### Picking a crystal with a set effective electron mass from crystals that contain zirconium

Which of 10 crystals that contain zirconium has an effective electron mass of 2.208 mₑ, within 0.080 mₑ? The effective electron mass is calculated for one candidate at a time, with PBEsol in VASP 6.6.1. These calculations start from structures that had already been relaxed with PBE. Earlier calculations give the band gap for every candidate, as shown in the table.

<table>
<tr><th>candidate</th><th>structure</th><th>band gap (eV)</th></tr>
<tr><td>ZrHfGe2O8</td><td>Pmmm</td><td>0.9</td></tr>
<tr><td>Y2ZrHgO6</td><td>P2_1/c</td><td>2.3</td></tr>
<tr><td>Zr2SiPbO8</td><td>I-4</td><td>1.9</td></tr>
<tr><td>SrCaZr2O6</td><td>P4/mmm</td><td>3.2</td></tr>
<tr><td>Zr2TiSi3O12</td><td>P2</td><td>4.1</td></tr>
<tr><td>ZrTa2HgO8</td><td>Cm</td><td>1.7</td></tr>
<tr><td>ZrGe2N4</td><td>R3m</td><td>0.7</td></tr>
<tr><td>ZrSiO4</td><td>F-43m</td><td>5.0</td></tr>
<tr><td>Zr2TiSiO8</td><td>I-4</td><td>3.0</td></tr>
<tr><td>ZrHfSiGeO8</td><td>I-4</td><td>4.0</td></tr>
</table>

For crystals that contain zirconium, earlier results suggest that the band gap and the effective electron mass tend to rise together. Candidates with a larger band gap are therefore expected to have a larger effective electron mass.

First in line is Zr2SiPbO8, with a calculated value of 0.815 mₑ. This is too low, so a crystal with a larger band gap is tried next: Zr2TiSi3O12, whose band gap is 4.1 eV. It gives 2.181 mₑ. This crystal is the one that was looked for, and the search ends here.